**Searching among crystals of two elements for a crystal with a chosen density**

Target for this search: a density of 10.13 g/cm³, within 0.20 g/cm³, among 9 crystals of two elements. Candidates are calculated in turn with AM05 in ABINIT 10.8.3. The mean atomic mass is already known for each candidate and is listed below.

| candidate | mean atomic mass (u) |
|---|---|
| PbS (rock salt) | 120 |
| SnSb (CsCl type) | 120 |
| WO3 (ReO3 type) | 58 |
| WSi2 (I4/mmm) | 80 |
| TiB2 (P6/mmm) | 23 |
| PtMo (WC type) | 146 |
| AgI (zinc blende) | 117 |
| PdTe (NiAs type) | 117 |
| TiSe (NiAs type) | 63 |

For crystals of two elements, earlier results indicate that density is mostly higher where mean atomic mass is higher. The search uses this to pick candidates.

1. Starting with TiB2, the calculation gives 4.59 g/cm³.
2. Since the result is too low, WSi2 is chosen next for its higher mean atomic mass of 80 u, and it gives 10.00 g/cm³.

That matches 10.13 g/cm³ closely enough, so the search stops after two runs.